A crystal with a density of 5.440 g/cm³, within a tolerance of 0.090 g/cm³, is sought among 11 crystals of space group I-42m that contain nitrogen. Calculations are performed one crystal at a time, with PET-OMAD-S in UPET.

The candidates and their previously known mean atomic masses are as follows.

```
candidate	mean atomic mass (u)
GaAl3N4	26
MgGa2SiN4	31
Ga4AsPN2	52
Al4Ga4Sb6PN	73
Ga4SbPN2	57
Al4AsPN2	30
Ga3AlN4	37
In4AsPN2	74
AlGaIn2N4	48
Al4As3N	43
CsRbHf2Cu2N4	76
```

In earlier results for crystals of space group I-42m that contain nitrogen, the mean atomic mass and the density mostly rise together: a higher mean atomic mass goes with a higher density. This trend is used in selecting the next candidate. In4AsPN2 was calculated first and yielded 5.976 g/cm³. Since the value was above the target, Ga4SbPN2 was tried next, with a lower mean atomic mass of 57 u. The result was 5.640 g/cm³. A linear estimate from the last two points places the target near a mean atomic mass of 47 u. The closest remaining candidate is AlGaIn2N4, at 48 u, which yielded 6.077 g/cm³. Against the expected trend, AlGaIn2N4 moved the value further from the target. Factors other than the mean atomic mass therefore play a part, and the search goes on. To bring the value down, the search moved to a lower mean atomic mass: Ga3AlN4, with 37 u, gave 5.438 g/cm³. This crystal reproduces 5.440 g/cm³ within the tolerance and is therefore the one that was looked for.